Finding the biaxial strain in the (0001) plane that gives GeC (P6_3mc) a chosen volume per atom

We want the volume per atom of GeC (P6_3mc) to come to 12.63 Å³, give or take 0.04 Å³, by changing the biaxial strain in the (0001) plane. Each run is a calculation with GFN1-xTB in tblite. Only the following settings are available for runs: -2, -1, 0, +1 and +2 %.

The run at +2 % comes first and gives 12.84 Å³. Here stretching a crystal usually gives it more volume. With the value so far too high, that places the next run at +1 %, and the result there is 12.63 Å³. Since this is within the tolerance, the search is finished after two runs.